### A search for a target formation energy of Zr3GeO8 (I-42m) by adjusting the share of Zr replaced by Sn

At which share of Zr replaced by Sn does the formation energy of Zr3GeO8 (I-42m) come to −3.206 eV/atom, within 0.070 eV/atom? This is answered with calculations using MACE-MPA-0+D3(BJ) in MACE 0.3.16. The choice is limited to 0, 33.3, 66.7 and 100 %, because runs were possible only at these settings.

The first run, at 66.7 %, gives −2.250 eV/atom. Because the value is too high and one run gives no direction, a second calculation is done at 33.3 %. The result is −2.703 eV/atom. The value approached the target but did not reach it, so 0 % is tried next and gives −3.177 eV/atom. This is within the tolerance, so the search ended after three runs.